For Ge2AsP (single layer), the question is which biaxial strain in its plane gives a mean nearest-neighbour distance of 2.418 Å, within 0.001 Å. Calculations with SevenNet-0, run in SevenNet, are used to answer it. The data set covers the settings 0, +1.5, +3 and +4.5 % and no others.

We begin at 0 %, where the calculation gives 2.413 Å. The value so far is too low. Since stretching a crystal usually moves its atoms apart, the next setting to try is +1.5 %, which gives 2.418 Å. This meets the target within the tolerance, and the search stops after two runs.